**A target Fermi velocity among crystals of space group R3m that contain selenium**

The task is to find, among 10 crystals of space group R3m that contain selenium, a crystal with a Fermi velocity of 2.589 ×10⁵ m/s, to within 0.100 ×10⁵ m/s. Each candidate is calculated separately with PBE+D3(BJ) in VASP. Previous calculations provide the volume per atom of each candidate. The table lists them.

```
candidate	volume per atom (Å³)
NbSe2	20.95
NbTeSe	23.23
Ni2TeSe	18.63
HfTeSe	26.80
TiTeSe	23.75
VSe2	19.00
NaGaTeSe	27.20
VTeSe	21.50
AlCuSeO	14.83
AlAuSeO	16.64
```

Earlier results for crystals of space group R3m that contain selenium suggest a rule. Those with a larger volume per atom mostly show a lower Fermi velocity, and this steers the choice.

1. First we calculate HfTeSe: the Fermi velocity is 2.363 ×10⁵ m/s.
2. The value is too low. TiTeSe, with a smaller volume per atom of 23.75 Å³, comes next and gives 1.878 ×10⁵ m/s.
3. TiTeSe went the wrong way relative to the target. The volume per atom does not tell the whole story, so the search continues. We need a higher value and therefore a smaller volume per atom. The next candidate, VTeSe (21.50 Å³), yields 2.309 ×10⁵ m/s.
4. A straight line through the last two results puts the target at a volume per atom of about 20.04 Å³. Of those left, NbSe2 comes nearest (20.95 Å³), and it gives 2.619 ×10⁵ m/s.

This crystal meets the target of 2.589 ×10⁵ m/s, and the search stops here.